This search asks which biaxial strain in the (0001) plane gives TiO2 (P3_121) a band gap of 3.40 eV, with a tolerance of 0.01 eV. The answer comes from a series of calculations with PBEsol in Quantum ESPRESSO. Only -2, -1, 0, +1 and +2 % are available as settings for the runs, and any answer must be chosen from among them.

To get started, we calculate at 0 % and obtain 3.42 eV. That lies above the target, and one run alone cannot tell us the direction. A second run at +2 % gives 3.35 eV.

A straight line through the last two runs reaches the target at about +0.6 %. The nearest setting available is +1 %, and it gives 3.40 eV. This is close enough to 3.40 eV to count as a match, so no further runs are needed. In total we made three runs.